Searching among crystals of three elements for a chosen density

Among 13 crystals of three elements, the aim is to find one with a density of 5.16 g/cm³, within 0.20 g/cm³. The density is calculated with PBE in the unnamed plane-wave code, one candidate at a time. The candidates and their known mean atomic masses are listed below.

```json
[
  {"candidate": "MgSi3N2", "structure": "Fmmm", "mean atomic mass (u)": 22.76},
  {"candidate": "AlB2As3", "structure": "I-4m2", "mean atomic mass (u)": 45.56},
  {"candidate": "GeSnTe3", "structure": "P6/mmm", "mean atomic mass (u)": 114.83},
  {"candidate": "SbAsN2", "structure": "P6/mmm", "mean atomic mass (u)": 56.17},
  {"candidate": "Be2NiH", "structure": "P4/mmm", "mean atomic mass (u)": 19.43},
  {"candidate": "PtRuSe3", "structure": "cubic perovskite", "mean atomic mass (u)": 106.61},
  {"candidate": "Bi2Te2O", "structure": "P2_1", "mean atomic mass (u)": 137.83},
  {"candidate": "TiSn2Te3", "structure": "P-6m2", "mean atomic mass (u)": 111.35},
  {"candidate": "LiGe6As8", "structure": "Fm-3m", "mean atomic mass (u)": 69.47},
  {"candidate": "Hf6Al2O15", "structure": "P1", "mean atomic mass (u)": 59.34},
  {"candidate": "LiAl2O3", "structure": "R32", "mean atomic mass (u)": 18.15},
  {"candidate": "Al2GaAs3", "structure": "I-4m2", "mean atomic mass (u)": 58.08},
  {"candidate": "Mo2Se2S", "structure": "P2_1/m", "mean atomic mass (u)": 76.38}
]
```

Among crystals of three elements, the mean atomic mass and the density mostly rise together, according to earlier results. The search uses this relation.

The first candidate is LiAl2O3. Its density comes out as 3.35 g/cm³. Since the result is too low, a candidate with a higher mean atomic mass is chosen. SbAsN2 has a mean atomic mass of 56.17 u and gives 5.54 g/cm³. Fitting a straight line through the last two results points to a mean atomic mass of about 49.57 u. AlB2As3 is the closest candidate left, at 45.56 u, and gives 4.49 g/cm³. The search ends without a match. The results so far and the rule that guided the search put the mean atomic mass of the wanted crystal between 45.56 u and 56.17 u. None of the untried candidates falls in that range. The closest result was that of SbAsN2, at 5.54 g/cm³.